Al2CoAg (Heusler): Fermi velocity as a function of pressure

The aim was to find the pressure at which the Fermi velocity of Al2CoAg (Heusler) reached 5.380 ×10⁵ m/s, within 0.010 ×10⁵ m/s. This was determined by calculations with r2SCAN in VASP 6.6.1. Only the settings 0, 2.5, 5, 7.5 and 10 GPa were accessible to the calculations.

The initial setting was 5 GPa, for which 5.450 ×10⁵ m/s was obtained.

This was higher than the target. A single result did not show in which direction to move, so the calculation was repeated at 0 GPa, which gave 5.310 ×10⁵ m/s.

From a linear estimate based on the last two runs, the target was expected at about 2.5 GPa. The next run, at 2.5 GPa, gave 5.381 ×10⁵ m/s.

This value satisfied the tolerance set for the target, and the search finished after three runs in total.